The task is to find the strain along [110] under uniaxial stress at which PdSe2 (Pa-3) has a volume per atom of 19.34 Å³, within 0.01 Å³. Each trial is a PBEsol calculation in VASP 6.6.1. Runs are available at -2.4, -1.6, -0.8 and 0 % only, so the answer must be sought among these settings.

The opening run is made at 0 %, and it returns 19.41 Å³.

As the current value is too high and stretching a crystal usually gives it more volume, the search moves to -1.6 %. This gives 19.34 Å³.

We are within the tolerance, so the search is complete.